# Finding the strain along [001] under uniaxial stress that gives GeSn5N8 (F-43m) a chosen density

Using SCAN in VASP, we search for the strain along [001] under uniaxial stress at which the density of GeSn5N8 (F-43m) comes to 7.339 g/cm³, allowing a deviation of 0.008 g/cm³. The setting must come from the list -3, -1.5, 0, +1.5 and +3 %, as these are the only values at which a run is possible.

We begin at 0 % and obtain 7.302 g/cm³. So far the value is too low. Given that stretching a crystal usually lowers its density, the search turns to −1.5 %, where the calculation yields 7.342 g/cm³.

This lies within the tolerance, and the search ends after two runs. Interpolation places the setting for exactly 7.339 g/cm³ at about −1.39 %.